We want the biaxial strain in the (111) plane at which Cd4Te3Se (P-43m) has a mean nearest-neighbour distance of 2.690 Å, within 0.003 Å. To find it, runs are made with Stillinger-Weber in LAMMPS 22 Jul 2025. The choice of settings is limited to -3, -1.5, 0, +1.5 and +3 %, and no further values can be calculated.

Starting at 0 %, we obtain 2.709 Å. So far the result is too high. Given that stretching a crystal usually moves its atoms apart, the setting on the side indicated is -3 %, and it yields 2.669 Å. A linear estimate from the last two runs puts the target at roughly -1.4 %. We therefore run at -1.5 %, the closest available setting, and obtain 2.688 Å. That meets the target: at -1.5 % the result is 2.688 Å, found after three runs.

The table below lists every run described above, in the order in which it was carried out.

| strain (%) | mean nearest-neighbour distance (Å) |
|---|---|
| 0 | 2.709 |
| -3 | 2.669 |
| -1.5 | 2.688 |